**How to screen crystals that contain ruthenium for a target formation energy**

In this example, the question is which of 11 crystals that contain ruthenium has a formation energy of −1.98 eV/atom, within 0.08 eV/atom. We calculate the formation energy for one candidate at a time, using PBEsol in Quantum ESPRESSO.

Here is the mean nearest-neighbour distance of every candidate, taken from earlier calculations:

| candidate | structure | mean nearest-neighbour distance (Å) |
|---|---|---|
| Al3RhRu2 | P-3m1 | 2.57 |
| CuPtIrRu | P3m1 | 2.62 |
| NbRuO4 | Pmn2_1 | 1.93 |
| IrRuSi4 | R-3m | 2.45 |
| Sr2LiRuO6 | I4/m | 2.03 |
| NiRu2Si6 | Immm | 2.33 |
| NiRu2 | CdI2 type | 2.59 |
| NbRuCN | R3m | 2.06 |
| NbRu | NiAs type | 2.60 |
| TaNb2Ru9 | P-3m1 | 2.72 |
| AlRu | CsCl type | 2.58 |

Among crystals that contain ruthenium, those with a larger mean nearest-neighbour distance have mostly shown a higher formation energy in earlier results. That rule guides the choice here. To start, we calculate NbRu and obtain 0.21 eV/atom. That is too high, so next is a crystal with a smaller mean nearest-neighbour distance: NbRuO4, at 1.93 Å. It gives −1.93 eV/atom. This crystal matches the target, which ends the search after two runs.